### Screening crystals that contain aluminium for a target formation energy

Which of 14 crystals that contain aluminium has a formation energy of -0.8979 eV/atom, within 0.0700 eV/atom? Runs with PBE in VASP 6.6.1 test one candidate at a time. The candidates and their volume per atom, as known from earlier calculations, are as follows.

```
candidate,structure,volume per atom (Å³)
Er2Al6NiSi4,R-3m,18.8
AlGaIn2Sb4,P-42m,33.2
LaAl2Co,Cmmm,20.3
Al2AsP,P2_1/m,22.9
AlIn2As3,P3m1,27.5
Al6NiCu,P-6m2,15.3
AlGaBiP,Pmm2,26.5
Ti7Al4Ru3,P4mm,15.7
Y3Al2BN6,P3m1,13.8
AlGaIn2O6,P-6m2,11.6
Mn2AlO4,I4_1/amd,10.6
Al2Ga2SbAs2P,Cm,24.5
Al2In2Sb3N,Cmm2,26.6
CaMn4Al8,I4/mmm,15.3
```

Earlier results for crystals that contain aluminium show a trend. Those with a larger volume per atom mostly have a higher formation energy. This guides the choice of candidates. The first candidate, LaAl2Co, gives -0.4199 eV/atom. The result is too high. Next is a crystal with a smaller volume per atom: Al6NiCu, with 15.3 Å³. It gives -0.1134 eV/atom. The result of Al6NiCu contradicts the rule of thumb. It lies further from the target. The volume per atom is not the only factor. The search goes on. Since the value is above the target, Mn2AlO4 is chosen for its smaller volume per atom of 10.6 Å³. Its result is -2.0135 eV/atom. A straight line through the last two results puts the target at a volume per atom of about 13.4 Å³. Closest among those left is Y3Al2BN6 (13.8 Å³), which gives -0.9264 eV/atom. With -0.9264 eV/atom, Y3Al2BN6 meets the target. The search ends after four runs.